Using MACE-MPA-0 in MACE, we search for the pressure that gives In5Cu6Ag (P3m1) a lattice parameter c of 25.7657 Å, within 0.0300 Å. Only the settings 0, 2, 4 and 8 GPa were available for the calculations.

Our first run is at 0 GPa, and it comes out at 25.8994 Å.

The value so far is too high. Since pressure usually shortens the lattice parameters, the next setting should lie on the side that corrects this, so we try 4 GPa, which gives 25.6166 Å.

A straight line through the last two runs reaches the target at about 1.9 GPa. The nearest available setting is 2 GPa, which gives 25.7479 Å.

With this result inside the tolerance, we can stop the search.